The task is to find the number of layers at which SnS2 (P6_3mc) has a minimum direct gap of 1.305 eV. A result within 0.020 eV counts. We use LDA in GPAW 26.7.0. Keep in mind where the structures come from. They were relaxed earlier with PBE+D3(BJ). The answer must come from the settings we can actually run. Those are 1, 2, 3 and 5 layers, and only those.

First try: 1 layer. This gives 1.667 eV. The first run sat at the edge of the available settings. Its result was too high, so every remaining candidate lies on one side. We try 2 layers and get 1.499 eV. The last step went the right way, but not far enough. So we go further, to 3 layers. It gives 1.401 eV. We moved toward the target but stopped short. The next run is at 5 layers, further on. The result is 1.311 eV. The result lies within the tolerance. The search is over after four runs.